**Finding the biaxial strain in the (001) plane that gives NbAs (I4_1md) a target maximum zone-centre phonon frequency without LO shift**

For NbAs (I4_1md), the biaxial strain in the (001) plane is varied until the maximum zone-centre phonon frequency without LO shift reaches 252.9 cm⁻¹ within 2.0 cm⁻¹. All runs use PBE in VASP. The set of permitted settings is limited to -2.4, -1.2, 0, +1.2 and +2.4 %.

The search starts at -2.4 %, where the result is 276.1 cm⁻¹.

With the first run at an end of the range and its value too high, only one direction is left to explore. The workflow continues with -1.2 %: 267.8 cm⁻¹.

The last two runs define a straight line that meets the target at about +1.0 %. The nearest possible setting, +1.2 %, yields 252.0 cm⁻¹.

That lies within the tolerance, which ends the search.